The question for this entry: which of 10 single layers has an electron affinity of 2.550 eV, within 0.100 eV? We calculate the electron affinity with LDA in GPAW, one candidate at a time. Before these calculations, all structures had been relaxed with PBE+D3(BJ). For each candidate, the band gap is known from earlier calculations and is given in the following table.

| candidate | band gap (eV) |
|---|---|
| As2O3 | 3.815 |
| ZrHf3Se4S4 | 0.498 |
| Sb6Te8S | 0.668 |
| MnBi2Te4 | 0.378 |
| CdPbI4 | 2.348 |
| ZrHf2Se4S2 | 0.417 |
| PtS2 | 1.738 |
| Y2Te2Se | 0.739 |
| NiBr2 | 0.428 |
| HfTiS4 | 0.226 |

Among single layers, a larger band gap mostly goes with a smaller electron affinity, according to earlier results. This tells us where to look first.

1. Our first calculation is for NiBr2: 5.547 eV.
2. Too high. The next candidate is As2O3, with a larger band gap of 3.815 eV, and it gives 2.303 eV.
3. Below target, so we go to CdPbI4, whose band gap is smaller at 2.348 eV. Result: 3.774 eV.

No crystal was found in this search. The rule we followed, read together with the values calculated so far, puts the band gap of the wanted crystal between 2.348 eV and 3.815 eV. We have no untried candidate in that interval, so the search stops. Of everything computed, As2O3 came nearest, with 2.303 eV.